### A target effective electron mass among crystals of three elements

One candidate at a time, r2SCAN+D4 calculations in VASP give the effective electron mass of 10 crystals of three elements, until one reaches 0.184 mₑ within 0.020 mₑ. Before these calculations, all structures had been relaxed with PBE+D3(BJ).

The table below collects the minimum direct gap of all candidates, as obtained in earlier calculations.

```
candidate         minimum direct gap (eV)
GaInS2 (R3m)                        1.380
LiIO4 (I4_1/a)                      2.240
Al2SeS (P6_3mc)                     2.705
Bi4Se5S (C2/m)                      0.404
CuTe2I (P2_1/c)                     0.910
InSbSe3 (R3m)                       0.607
GaIn3Se4 (Pm)                       0.733
Al4Se3S (P3m1)                      2.744
In4Se3S (Pmn2_1)                    0.891
AlBN2 (R3)                          2.647
```

In crystals of three elements, the effective electron mass is mostly larger when the minimum direct gap is larger, as earlier results show. The search uses this trend to pick candidates.

For AlBN2, the first candidate, the result is 0.527 mₑ. Since the value is above the target, a crystal with a smaller minimum direct gap is chosen next. This is GaInS2, at 1.380 eV, and it gives 0.188 mₑ. With this value inside the tolerance, the crystal is the one sought, and the workflow finishes after two runs.